Picking a crystal by substitution energy among germanium-doped crystals that contain phosphorus

Here's a search through 12 germanium-doped crystals that contain phosphorus for a substitution energy of 1.018 eV (tolerance 0.060 eV). Each substitution energy is a MACE-MPA-0 calculation in MACE 0.3.16, done one candidate at a time.

The table below lists the change in volume per atom of each candidate, as known from earlier calculations.

| candidate | crystal structure | defect | change in volume (%) |
|---|---|---|---|
| Ga4SbAs2P | R3m | Ge-doped, cell of 32 atoms | -1.6 |
| AlGaPN | Pm | Ge-doped, cell of 32 atoms | 5.5 |
| Ga4In2As5P | Pm | Ge-doped, cell of 24 atoms | -1.4 |
| Al5AsP4 | R3m | Ge-doped, cell of 30 atoms | 1.4 |
| Al2GaP3 | Cm | Ge-doped, cell of 24 atoms | -0.2 |
| Al6SbAs4P | Cm | Ge-doped, cell of 24 atoms | -0.3 |
| Al4Ga4As5P3 | Pm | Ge-doped, cell of 32 atoms | 1.2 |
| Al4AsP3 | P-4m2 | Ge-doped, +1.5% biaxial strain in the (001) plane, cell of 32 atoms | 0.9 |
| Al2SbP | R3m | Ge-doped, cell of 28 atoms | -1.4 |
| Ga3As2P | P3m1 | Ge-doped, +0.5% biaxial strain in the (0001) plane, cell of 24 atoms | 0.6 |
| GaAlP2 | R3m | Ge-doped, cell of 28 atoms | 0.2 |
| Al2InAsP2 | P3m1 | Ge-doped, cell of 24 atoms | 1.6 |

Looking at earlier results for germanium-doped crystals that contain phosphorus, those with a larger change in volume per atom tend to have a higher substitution energy. I used that to pick candidates.

The first calculation is for Ge-doped Al4Ga4As5P3. It gives 1.503 eV.

That's too high, so next is a crystal with a smaller change in volume per atom: Ge-doped Al6SbAs4P, at -0.3 %. It gives 1.023 eV.

It's within the tolerance, so this is the one. Total: two runs.